Setting the biaxial strain in the (100) plane to obtain a target volume per atom for Si3GeO8 (C2/m)

Our question concerns Si3GeO8 (C2/m): what biaxial strain in the (100) plane brings its volume per atom to 8.419 Å³, give or take 0.010 Å³? To find out, we run PET-OMAD-S calculations in UPET. Keep in mind that runs are available only at -1, 0, +1 and +2 %, so the answer has to be one of these values.

A first run at 0 % gives a value of 8.233 Å³. Since the value is too low and stretching a crystal usually gives it more volume, there is no need to test settings on the other side. The next run, at +2 %, produces 8.416 Å³. The result is within the accepted tolerance, so we can stop.